We have 12 crystals of three elements and want the one whose effective electron mass is 0.22 mₑ, give or take 0.01 mₑ. Using PBE in SIESTA, we compute the effective electron mass candidate by candidate. For the structures, we relied on a prior relaxation with PBEsol. From earlier calculations we already know the minimum direct gap of each candidate:

| candidate | minimum direct gap (eV) |
|---|---|
| Y4InN5 (R-3m) | 1.166 |
| Mg6ZnO7 (C2/m) | 4.104 |
| Sc5Al2N7 (C2/m) | 1.292 |
| GaBO3 (R-3c) | 4.129 |
| Hf3SnO8 (Pmm2) | 2.815 |
| LuNbO4 (P2_1) | 2.759 |
| Si7GeC8 (P3m1) | 3.350 |
| SiPb6O8 (P6_3mc) | 2.319 |
| Mg4CdO5 (Cm) | 1.990 |
| Cu5AuI6 (P3m1) | 1.262 |
| ZrHf3S8 (I-42m) | 1.121 |
| HfSn3O8 (R-3m) | 1.899 |

For crystals of three elements, earlier results suggest a simple rule: a larger minimum direct gap mostly means a larger effective electron mass. We follow it here.

The first candidate, LuNbO4, comes out at 1.73 mₑ. Too high, so we move to a smaller minimum direct gap and try ZrHf3S8 (1.121 eV), which gives 0.23 mₑ. That matches 0.22 mₑ within the tolerance, so this crystal is our answer.